# Which biaxial strain in the (001) plane gives Hf3Te2 (I4/mmm) the desired mean nearest-neighbour distance

We seek the biaxial strain in the (001) plane that brings the mean nearest-neighbour distance of Hf3Te2 (I4/mmm) to 3.0173 Å. The tolerance is 0.0020 Å. Calculations use rVV10 in the unnamed code. Calculations are available only at -1.2, 0, +1.2 and +2.4 %.

Run one uses 0 % and gives 2.9894 Å. So far the value is too low. The next setting is +1.2 %, chosen because stretching a crystal usually moves its atoms apart. It gives 3.0034 Å. A straight line through the last two points meets the target near +2.4 %. We take +2.4 %, the nearest setting, which gives 3.0187 Å. This is within the tolerance of the target, so the search stops.